# Finding the biaxial strain in the (001) plane that gives Cs4LiFeBr8 (P4/mmm) a target volume per atom

The question addressed here is what biaxial strain in the (001) plane gives Cs4LiFeBr8 (P4/mmm) a volume per atom of 44.853 Å³, to within 0.100 Å³. Each step is a calculation with PBEsol, carried out in GPAW 26.7.0. The available settings are limited to 0, +1.5, +3 and +4.5 %.

Starting at 0 %, the value obtained is 42.590 Å³. The value so far is too low. Since stretching a crystal usually gives it more volume, the next run used +3 %, which gave 44.083 Å³.

The last two runs, joined by a straight line, point to about +4.5 %. Taking the nearest available setting, +4.5 %, gives 44.883 Å³. The value is accepted, being within the tolerance, and the search ends.